# Biaxial strain in the (100) plane and the mean nearest-neighbour distance of MoSeS (C2/m)

For MoSeS (C2/m), the aim is a mean nearest-neighbour distance of 2.439 Å within 0.001 Å, reached by varying the biaxial strain in the (100) plane. The runs use PBE+D3(BJ) in VASP 6.6.1. Runs can be carried out at -2, -1, 0, +1 and +2 %, and at no other setting.

The first run, at +2 %, gives 2.453 Å. It is known that stretching a crystal usually moves its atoms apart. As the result so far is too high, the search moves to 0 %, where the value is 2.439 Å. This is within the tolerance, and the search ends after two runs.